Locating a wanted band gap among crystals of space group P1 that contain sulfur

The task is to find which of 14 crystals of space group P1 that contain sulfur has a band gap of 0.42 eV, to within 0.07 eV. Calculations with PBEsol in Quantum ESPRESSO give the band gap of one candidate at a time.

Previous calculations fix the formation energy of every candidate. The table below gathers these results.

```
candidate      formation energy (eV/atom)
GeSnSeS3                          -0.3124
Mg2Ag4Ge2Te7S                     -0.2276
Li2SnS2O                          -1.1833
Sn6Te3SeS4                        -0.3365
Zn4Cd6TeSe3S6                     -0.6193
Zn4Te2SeS                         -0.5221
BPS3O                             -0.7483
CdCu2GeS4                         -0.4257
ZnCu2GeS4                         -0.4842
Fe4Sb3AsS4                        -0.5018
Cd12TeSeS10                       -0.5883
Hg4Te2SeS                         -0.1355
Fe4SbAs3S4                        -0.5487
Zn2Cd3TeSeS3                      -0.5882
```

Earlier results for crystals of space group P1 that contain sulfur show that those with a higher formation energy mostly have a smaller band gap, and this guides the choice of the next candidate.

For the first candidate, Zn4Te2SeS, the calculation gives 0.92 eV. That is too high, so the next candidate has a higher formation energy: Sn6Te3SeS4, at -0.3365 eV/atom. It gives 0.00 eV. The last two results, joined by a straight line, reach the target at a formation energy of about -0.4212 eV/atom. Next comes CdCu2GeS4, the closest left at -0.4257 eV/atom, which gives 0.22 eV. A straight line through the last two results puts the target at a formation energy of about -0.5068 eV/atom. Of the candidates left, Fe4Sb3AsS4 comes nearest with -0.5018 eV/atom, and it gives 0.54 eV. A linear estimate calls for a formation energy of about -0.4733 eV/atom. The nearest candidate still untried is ZnCu2GeS4, at -0.4842 eV/atom, and its result is 0.31 eV. The search finds no crystal that meets the target. Its rule and the data collected so far limit the formation energy of the wanted crystal to the range from -0.5018 eV/atom to -0.4842 eV/atom, but the list of untried candidates contains none in that range. ZnCu2GeS4 gives the nearest value, 0.31 eV.